# Finding the thickness of a film with (010) faces that gives MgCd2Te2Se (Cm) the wanted mean nearest-neighbour distance

This section looks for the thickness of a film with (010) faces that brings the mean nearest-neighbour distance of MgCd2Te2Se (Cm) to 2.614 Å within 0.002 Å. Each run is a PBEsol calculation in VASP. Runs can only be done at the following settings: 4.5, 6.7, 9 and 11.2 Å.

We start at 6.7 Å and get 2.639 Å. That is too high. One run does not tell us which way to go, so we make a second run at 11.2 Å, which gives 2.645 Å.

Wrong direction. The next setting, 4.5 Å, lies on the other side and gives 2.614 Å. That is close enough to 2.614 Å, and the search ends after three runs.

To keep track of what was done, the runs are summarised here in the order they were made.

```
thickness (Å)  mean nearest-neighbour distance (Å)
6.7                                          2.639
11.2                                         2.645
4.5                                          2.614
```